**Strain along [001] under uniaxial stress and the density of WSi2 (I4/mmm)**

The runs below seek the strain along [001] under uniaxial stress at which WSi2 (I4/mmm) has a density of 9.77 g/cm³, within 0.01 g/cm³. All of them were carried out with PET-OMat-S in UPET. Because runs are possible only at -2, -1, 0, +1 and +2 %, any setting outside this list lies beyond what the data set can address.

The search begins at +2 %, where the result is 9.60 g/cm³. The result up to here was too low. Given that stretching a crystal usually lowers its density, the appropriate next setting was +1 %, and it gave 9.65 g/cm³. From a straight line through the previous two points, the target should lie at about -1.4 %. The run at -1 %, the closest setting available, returns 9.77 g/cm³. That result lies close enough to the target of 9.77 g/cm³, and no further runs were needed.

The table below lists every run described above in the order in which it was carried out.

| strain (%) | density (g/cm³) |
|---|---|
| 2 | 9.60 |
| 1 | 9.65 |
| -1 | 9.77 |